**A search among crystals that contain sulfur for a chosen density**

In this section, 10 crystals that contain sulfur were searched for one with a density of 5.0 g/cm³ to within 0.1 g/cm³. The runs were made one after another with MACE-MPA-0 in MACE. Already known for all candidates was the mean atomic mass, as shown in the following table.

| candidate | mean atomic mass (u) |
|---|---|
| SnPb2S4 (Ama2) | 94.5 |
| MgCd3S4 (R3m) | 61.2 |
| CdZnS2 (P3m1) | 60.5 |
| CuPS2 (R3m) | 39.7 |
| BeAu4S6 (R-3m) | 89.9 |
| TiSn3Te4S4 (C2/m) | 86.9 |
| GeBi2Te2S2 (Imm2) | 115.7 |
| Mg3Cd3SeS5 (P3m1) | 54.1 |
| Ti2TaVS8 (Cmm2) | 48.7 |
| Zn2SeS (P6_3mc) | 60.4 |

The selection was guided by earlier results for crystals that contain sulfur, in which the density was mostly higher where the mean atomic mass was higher.

Starting with CdZnS2, the calculation gave 4.3 g/cm³.

This was too low, so a crystal with a higher mean atomic mass was taken next: TiSn3Te4S4, whose mean atomic mass was 86.9 u. It gave 5.1 g/cm³.

The crystal examined last was accordingly the one being looked for.